Searching crystals that contain nitrogen for a target band gap

The question is which of 13 crystals that contain nitrogen has a band gap of 0.5 eV, within 0.1 eV. We calculate the band gap one candidate at a time with PBEsol+SOC in GPAW. Before these calculations, the structures were relaxed with a different method, PBEsol. The mean atomic mass of each candidate is already known and is listed below.

\begin{tabular}{lrr}
\hline
candidate & structure & mean atomic mass (u) \\
\hline
InBN2 & P3m1 & 38.41 \\
GaAlN2 & R3m & 31.18 \\
Zr2CN & P-3m1 & 52.12 \\
InN & NiAs type & 64.41 \\
AlGa3As2N2 & Cmm2 & 51.75 \\
Si3GeSn2N8 & R3m & 36.17 \\
YSc2InN4 & I4/mmm & 43.71 \\
ZrSi3GeSnN8 & R3m & 34.21 \\
Hf4Al2CN & P-3m1 & 99.24 \\
InN & rock salt & 64.41 \\
Zr2Si3GeN8 & R3m & 32.24 \\
Ca3SiN & Pm-3m & 32.47 \\
ScBN2 & P3m1 & 20.95 \\
\hline
\end{tabular}

Earlier results for crystals that contain nitrogen show that a higher mean atomic mass mostly goes with a smaller band gap. We use that to guide the choice.

1. First up is GaAlN2, with a band gap of 2.7 eV.
2. The result is above target, so a higher mean atomic mass is called for. Hf4Al2CN has 99.24 u and comes out at 0.0 eV.
3. We fell short, so the next pick has a lower mean atomic mass. That is InN (NiAs type), with 64.41 u, giving 0.0 eV.
4. Since the value is too low, we try Zr2CN, which has a lower mean atomic mass of 52.12 u. Result: 0.0 eV.
5. The result is below target, so a lower mean atomic mass is called for. InBN2 has 38.41 u and comes out at 0.8 eV.
6. A straight line through the last two results puts the target at a mean atomic mass of about 43.55 u. Of the crystals left, YSc2InN4 comes nearest, at 43.71 u, and it gives 0.6 eV.

So this is the one, and the search ends here.